## Maximum zone-centre phonon frequency without LO shift of Mg2ZnCdO4 (P4/mmm) as a function of pressure

This section finds, by PET-MAD-S 1.6 calculations in UPET, the pressure at which the maximum zone-centre phonon frequency without LO shift of Mg2ZnCdO4 (P4/mmm) comes within 4 cm⁻¹ of 584 cm⁻¹. Calculations are available only at 0, 3, 6 and 12 GPa.

Run 1: 3 GPa, result 594 cm⁻¹.

Too high, and with a single point the direction is undetermined. A second run at 12 GPa yields 644 cm⁻¹.

A straight line through the last two runs reaches the target at about 1.2 GPa. The nearest available setting is 0 GPa, which gives 576 cm⁻¹.

The search ends without a match. Settings 0 GPa and 3 GPa are neighbours and their results enclose 584 cm⁻¹, yet both fall outside the tolerance. Closest: 0 GPa, 576 cm⁻¹. Interpolated setting for the target: about 1.3 GPa.